Tuning the lattice parameter a of Si (diamond) through the share of Si replaced by Ge

At which share of Si replaced by Ge does the lattice parameter a of Si (diamond) reach 5.6364 Å, within 0.0200 Å? Calculations with PET-OMat-S in UPET are used to find out. Only the settings 0, 12.5, 62.5, 87.5 and 100 % can be computed.

The first run, at 0 %, gives 5.4668 Å. A value too low at the extreme setting leaves settings on one side only. Of these, 62.5 % comes next. Its result is 5.6372 Å. With the target at 5.6364 Å, the result falls within the tolerance. The search therefore stops. By interpolation between the runs, the value of exactly 5.6364 Å falls at about 62.2 %.